# Which biaxial strain in the (0001) plane gives NaRhO2 (R-3m) the wanted elastic constant C33

The task is to find the biaxial strain in the (0001) plane at which NaRhO2 (R-3m) has an elastic constant C33 of 155.55 GPa, to within 1.00 GPa. The calculations use PBEsol in Quantum ESPRESSO. Only the settings 0, +1, +2 and +3 % are available for runs.

A first run at 0 % returns 162.72 GPa. The first result, taken at an end of the range, was too high. This leaves only one direction open. Running with +2 % gives 148.36 GPa. A straight line through the last two points hits the target at about +1.0 %. At +1 %, the closest available, we obtain 155.43 GPa. This falls within the tolerance. The search is complete after three runs.